## Search over strain along [001] under uniaxial stress for the volume per atom of Fe2MoB4 (Immm)

Calculations with PBEsol in VASP were used to find the strain along [001] under uniaxial stress at which the volume per atom of Fe2MoB4 (Immm) came to 8.135 Å³, to within 0.006 Å³. Runs were available for -1.5, -0.75, 0, +0.75 and +1.5 %, and only for these.

A first run was made at 0 %. It gave 8.104 Å³.

The result up to this point was too low, and stretching a crystal usually gives it more volume. The search accordingly moved to +0.75 %, where the value was 8.132 Å³.

The result lay within the tolerance of the target, so no further runs were made.